Which biaxial strain in the (0001) plane gives CoNi3Si4 (R3) a mean nearest-neighbour distance of 2.365 Å, to within 0.002 Å? This is determined by calculations with PBE in VASP 6.6.1. The choice of setting is restricted to -3, -1.5, 0, +1.5 and +3 %.

At 0 %, the result is 2.352 Å. The search moves to +1.5 %, because the value is too low and stretching a crystal usually moves its atoms apart. At +1.5 % the result is 2.365 Å. That meets the target of 2.365 Å. Search complete.